# Which of the crystals that contain sodium has the wanted formation energy

Below, 12 crystals that contain sodium are examined one at a time until one has a formation energy within 0.1000 eV/atom of -2.6543 eV/atom. Each formation energy is calculated with PBEsol in Quantum ESPRESSO 7.5.

For each candidate, the volume per atom from earlier calculations is as follows.

\begin{tabular}{lrr}
\hline
candidate & structure & volume per atom (Å³) \\
\hline
Na3Bi & P6\_3/mmc & 30.479 \\
Na2NbCuO4 & P-6m2 & 13.245 \\
NaCoF4 & Cmmm & 12.800 \\
NaLi7O4 & Cm & 8.892 \\
Na9Sb2P & Immm & 24.395 \\
NaInF4 & R-3m & 12.789 \\
Na3Ag2 & P4/mmm & 24.149 \\
Na4Au2SeC & Amm2 & 20.184 \\
NaTi2O4 & Pnma & 10.357 \\
NaSiNO & R3m & 16.232 \\
Na8TiSiO8 & P1 & 13.486 \\
NaZnBO3 & C2/c & 10.085 \\
\hline
\end{tabular}

Earlier results for crystals that contain sodium show that those with a larger volume per atom mostly have a higher formation energy. This guides the choice of the next candidate.

1. The first candidate is NaTi2O4, whose formation energy comes out at -2.8537 eV/atom.
2. Since the value falls short of the target, NaInF4 was taken next because of its larger volume per atom of 12.789 Å³. The result is -2.6141 eV/atom.

This crystal meets the target of -2.6543 eV/atom, and the search stops after two runs.